Question: at what biaxial strain in the (001) plane does the mean nearest-neighbour distance of AlGa2SbAs2 (Cm) reach 2.465 Å, within 0.002 Å? I answered this with LDA calculations in CP2K. Only -2, -1, 0, +1 and +2 % can be run, and nothing in between.

At -2 % the result is 2.443 Å. The value so far is too low. Since stretching a crystal usually moves its atoms apart, the next setting to try is -1 %, which gives 2.455 Å. From a linear estimate the target lies at about -0.2 %, so next is 0 %, the closest available. It gives 2.464 Å. The target was 2.465 Å, and this result is within the tolerance, which ends the search.